**The biaxial strain in the (0001) plane that gives CdAs2O6 (P-31m) a chosen band gap**

Calculations with LDA, run in SIESTA, were used to find the biaxial strain in the (0001) plane that brings the band gap of CdAs2O6 (P-31m) to 1.577 eV, allowing a deviation of 0.030 eV. Calculations for this entry are available only at -1.5, -0.75, 0, +0.75 and +1.5 %.

The first run, at -0.75 %, gives 1.999 eV. The result is above what is sought. To learn which way the setting should change, a second calculation is done at 0 %, which gives 1.875 eV. By a linear estimate from the last two runs, the target should lie near +1.80 %. Using the closest available setting, +1.5 %, gives 1.578 eV. This result lies within the tolerance, and the search ends.

For reference, every run mentioned so far appears below, in the sequence in which it was performed.

| strain (%) | band gap (eV) |
|---|---|
| -0.75 | 1.999 |
| 0 | 1.875 |
| 1.5 | 1.578 |